A crystal with an effective hole mass of 1.2 mₑ within 0.1 mₑ is sought among 15 crystals of three elements. The calculations, performed one candidate at a time, employ rSCAN in VASP. The geometries used here were obtained from an earlier relaxation with PBE.

The minimum direct gap of each candidate, known from earlier calculations, is listed below.

| candidate | minimum direct gap (eV) |
|---|---|
| ZrTiS4 (P-4m2) | 0.584 |
| NaS2N (Imm2) | 0.977 |
| Mg3ZnO4 (Imm2) | 3.270 |
| AlGa3O6 (Cm) | 3.104 |
| MgCd4O5 (R3m) | 0.323 |
| Al3InO6 (Pm) | 2.419 |
| LaScO3 (P3m1) | 4.051 |
| Al2SbAs (R3m) | 0.776 |
| Y2Se2S (P-6m2) | 1.947 |
| YScO3 (P3m1) | 4.362 |
| ScInN2 (P-3m1) | 1.564 |
| Sc4AlN5 (I4/mmm) | 0.477 |
| B2PN (R3m) | 1.536 |
| In2Ge2O7 (C2/m) | 2.336 |
| Si3Ge3N8 (R-3m) | 3.102 |

Within crystals of three elements, a larger minimum direct gap has mostly been found together with a larger effective hole mass in previous results, and this observation informs which candidate is examined next. For the first candidate, Al2SbAs, the calculation yields 0.2 mₑ. The value lies below the target. The next candidate, Y2Se2S, has a larger minimum direct gap of 1.947 eV and gives 0.3 mₑ. The result being too low, the search proceeds to AlGa3O6, whose minimum direct gap of 3.104 eV is larger. It returns 3.4 mₑ. The linear estimate based on the preceding two results gives a minimum direct gap of roughly 2.283 eV. We therefore calculate In2Ge2O7 (2.336 eV), the closest remaining candidate, and obtain 1.4 mₑ. The search ends without a crystal meeting the target of 1.2 mₑ. Given the computed values and the selection rule, a suitable crystal should have a minimum direct gap in the range 1.947 eV to 2.336 eV, yet no untried candidate lies in that range. The nearest value, 1.4 mₑ, was obtained for In2Ge2O7.